**Finding a crystal with the right density among crystals of space group P31m**

Here there are 10 crystals of space group P31m, and the goal is the one whose density comes to 5.1 g/cm³, within 0.1 g/cm³. Each candidate is calculated separately with GFN1-xTB, using tblite 0.8.0. We already know the mean atomic mass of all the candidates:

| candidate | mean atomic mass (u) |
|---|---|
| Si5GeC6 | 23.8 |
| Si5PbC6 | 35.0 |
| Ge18SnC5 | 61.9 |
| Si5SnC6 | 27.6 |
| In6P5N | 71.5 |
| Si5Ge4Sn3 | 65.6 |
| Al3Ga2BAs6 | 56.7 |
| AlB5N6 | 13.8 |
| Ga5SbAs6 | 76.7 |
| In6SbAs3P2 | 91.4 |

Earlier results for crystals of space group P31m show that a higher mean atomic mass mostly goes with a higher density, and we use that to pick the next candidate. First up is In6P5N, which gives 4.8 g/cm³. Since that is too low, Ga5SbAs6, with a higher mean atomic mass of 76.7 u, is next. Result: 5.1 g/cm³. So this is the crystal we were looking for.